Among 13 films that contain tungsten, one with a surface energy of 2.633 J/m² within 0.100 J/m² is sought. Candidates are calculated one after the other with PET-MAD-S 1.6 using UPET 0.3.1. For each candidate, the mean nearest-neighbour distance has been determined in previous calculations, as summarised in the table below.

| candidate | crystal structure | film | mean nearest-neighbour distance (Å) |
|---|---|---|---|
| WSiGe(010) | Pmmn | 16.1 Å | 2.5897 |
| RuWP2(010) | Pmn2_1 | 5.8 Å | 2.3978 |
| TiWO5(100) | Pmn2_1 | 3.8 Å | 1.7777 |
| VWCN(11-20) | R3m | 4.6 Å | 2.0074 |
| TaW3Si8(010) | Cmmm | 3.9 Å | 2.5032 |
| TiWO4(010) | Cmmm | 13.9 Å | 1.9397 |
| NbWCN(11-20) | P3m1 | 5.9 Å | 2.0837 |
| ZnWO4(001) | P2/c | 5.0 Å | 1.7955 |
| TaWN2(010) | Pmc2_1 | 17.5 Å | 2.1662 |
| W5Mo(010) | Cmmm | 4.5 Å | 2.6075 |
| W3Si5Ge(010) | Imm2 | 4.9 Å | 2.4970 |
| IrWO4(100) | Cmmm | 9.9 Å | 1.9352 |
| Nb2W3(010) | Fmmm | 6.8 Å | 2.7291 |

In selecting candidates, use is made of the observation, based on earlier results for films that contain tungsten, that a larger mean nearest-neighbour distance is mostly associated with a higher surface energy. The search begins with NbWCN(11-20), for which the calculation gives 3.263 J/m². Since the result exceeds the target, the next candidate is chosen with a smaller mean nearest-neighbour distance. This is ZnWO4(001), with a mean nearest-neighbour distance of 1.7955 Å, and its calculation yields 0.713 J/m². A linear estimate from the last two results puts the target near a mean nearest-neighbour distance of 2.0125 Å. The closest remaining candidate is VWCN(11-20) (2.0074 Å), which yields 2.706 J/m². With this result, the crystal sought has been found, the target of 2.633 J/m² having been met after three runs.